Using PBEsol+D3 in SIESTA, we calculate the formation energy of 8 crystals of space group I-4m2 that contain selenium one after the other until one reaches -0.22 eV/atom within 0.02 eV/atom.

Each candidate comes with a known mean atomic mass, listed here.

| candidate | mean atomic mass (u) |
|---|---|
| Zn2HgSe2S | 87 |
| Zn2HgTe2Se | 111 |
| Cd5TeSe2S2 | 91 |
| Cd2HgTe2Se | 127 |
| Cd2HgSe2S | 103 |
| Mg2HgTe2Se | 97 |
| Mg2HgSe2S | 73 |
| Hg5TeSe4 | 145 |

The choice of candidates draws on earlier results for crystals of space group I-4m2 that contain selenium: within this group, a higher formation energy mostly accompanies a higher mean atomic mass. We take Cd5TeSe2S2 first and obtain a formation energy of -0.52 eV/atom. The value lies below the target. We therefore choose Zn2HgTe2Se, with a higher mean atomic mass of 111 u, and obtain -0.22 eV/atom. With this crystal the search reaches its goal. It takes two runs in all.